**Dependence of the minimum direct gap of Ba2HfTiO6 (Amm2) on strain along [001] under uniaxial stress**

Target: minimum direct gap of Ba2HfTiO6 (Amm2) equal to 2.96 eV (tolerance 0.01 eV). Varied: strain along [001] under uniaxial stress. Method: PBEsol, ABINIT. All structures had been relaxed beforehand using PBE. Runs exist for -2.4, -1.2, 0, +1.2 and +2.4 % only. Other settings are not covered.

Starting value: 3.14 eV at 0 %. The result is too high. A second point at -1.2 % is needed to establish the direction. It gives 3.07 eV. From the last two points, a straight line predicts the target at about -3.1 %. Running at -2.4 %, the nearest available value, gives 2.96 eV. This value meets the target within the tolerance, and the search is finished after three runs.